**AgAuSb2 (Cmmm): solving for the pressure that yields a given Fermi velocity**

This search looks for the pressure that brings the Fermi velocity of AgAuSb2 (Cmmm) to 12.13 ×10⁵ m/s within 0.01 ×10⁵ m/s, using FLEUR with PBEsol. Before these calculations, the crystal structures had been relaxed with LDA. The set of settings that can be run is fixed to 0, 1.5, 3 and 4.5 GPa.

Running at 4.5 GPa first, we obtain 12.29 ×10⁵ m/s. With the first run at the end of the range already too high, every remaining candidate lies on one side. The workflow picks 1.5 GPa and obtains 12.22 ×10⁵ m/s. We are getting closer but are not there yet, so we continue to 0 GPa and obtain 12.14 ×10⁵ m/s. This is within the tolerance of the target, so the search stops here.